# Looking through crystals that contain cadmium for a given volume per atom

Among 11 crystals that contain cadmium, we want the one that reaches a volume per atom of 20.16 Å³, within 0.50 Å³. We compute the volume per atom with PET-OMAD-S in UPET 0.3.1, one crystal after another.

The table gives the mean atomic mass of each candidate, which we know from the start:

```
candidate            mean atomic mass (u)
CdAs2 (I4_122)                       87.4
Zn2CdTeS2 (P3m1)                     72.5
Cd4As2Se (P-6m2)                     96.9
CdSnSbI (Pmmn)                      119.9
ZnCd3Hg2Se5S (P3m1)                 102.6
Cd2AsP3 (C2)                         65.4
Ti2CdSi (Pmmm)                       59.1
ZnCd2HgS4 (P3m1)                     77.4
CdS (NiAs type)                      72.2
ZnCdO2 (Pmn2_1)                      52.4
CdAs (rock salt)                     93.7
```

For crystals that contain cadmium, earlier results tell us something useful: when the mean atomic mass is higher, the volume per atom is mostly larger too. So we let the mean atomic mass steer the search.

1. We start with Cd4As2Se, and its volume per atom comes out at 28.84 Å³.
2. That lands too high. We choose Ti2CdSi, which has a lower mean atomic mass of 59.1 u, and get 15.98 Å³.
3. If we draw a straight line through the last two points, the target sits near a mean atomic mass of 71.4 u. The closest remaining candidate is CdS, at 72.2 u, and it gives 20.03 Å³.

That matches what we want, so this crystal is our answer.